### Determining the share of O replaced by S that yields a target gap between filled and empty levels in Ca3SiO (Imma)

The aim is to determine the share of O replaced by S at which the gap between filled and empty levels of Ca3SiO (Imma) reaches 0.81 eV to within 0.03 eV. The question is addressed through calculations with HSE06 in the unnamed code. Runs were possible at 0, 8.33, 12.5 and 25 % only, and the discussion below is confined to these settings.

Beginning at 25 %, the first run returns 1.09 eV. The value obtained at the extreme setting used first is too high. This leaves only the settings on one side to be examined, beginning with 8.33 %, for which the calculation gives 0.73 eV.

A linear estimate based on the last two runs places the target near 12.0 %. The closest setting that can be used is 12.5 %, and there the result is 0.80 eV. This lies within the tolerance, and the search therefore ends after three runs.

In summary, the complete sequence of runs is set out in the following table.

| share replaced (%) | gap between filled and empty levels (eV) |
|---|---|
| 25 | 1.09 |
| 8.33 | 0.73 |
| 12.5 | 0.80 |